## WMoO6 (single layer): locating a target minimum direct gap as a function of biaxial strain in its plane

The biaxial strain in its plane required for the minimum direct gap of WMoO6 (single layer) to reach 4.110 eV, within a tolerance of 0.030 eV, is located by a series of HSE06@PBE runs in GPAW. The crystal structures had been relaxed beforehand with PBE. The accessible settings were limited to 0, +1.5, +3 and +4.5 %, and no intermediate values were considered.

The search is started at +4.5 %, where 4.672 eV is obtained. The value from the first run at an extreme setting was found to be too high, which left settings on one side only. +1.5 % was taken next and gave 4.349 eV. The target is estimated at roughly -0.7 % by a straight line through the last two points. The calculation is performed at the nearest available setting, 0 %, giving 4.111 eV. The target of 4.110 eV is thus met within the tolerance, and no further runs were required.